## Adjustment of biaxial strain in the (010) plane to set the volume per atom of Si3Ge5 (Pm)

Target: a volume per atom of 22.235 Å³ for Si3Ge5 (Pm), to within 0.050 Å³. Variable: biaxial strain in the (010) plane. Calculations: Tersoff, LAMMPS. Calculations are available only at -1, 0, +1 and +2 %.

The first run, at 0 %, gives 21.602 Å³.

The result is too low. The next setting, +1 %, was taken on the side indicated by the fact that stretching a crystal usually gives it more volume. It gave 21.920 Å³.

By a linear estimate from the two latest runs, the target lies at about +2.0 %. The run is made at +2 %, the nearest possible setting, and gives 22.238 Å³.

This satisfies the tolerance for the target value 22.235 Å³, and the search ends after three runs.

Runs are tabulated below in the sequence in which they were performed.

<table>
<tr><th>strain (%)</th><th>volume per atom (Å³)</th></tr>
<tr><td>0</td><td>21.602</td></tr>
<tr><td>1</td><td>21.920</td></tr>
<tr><td>2</td><td>22.238</td></tr>
</table>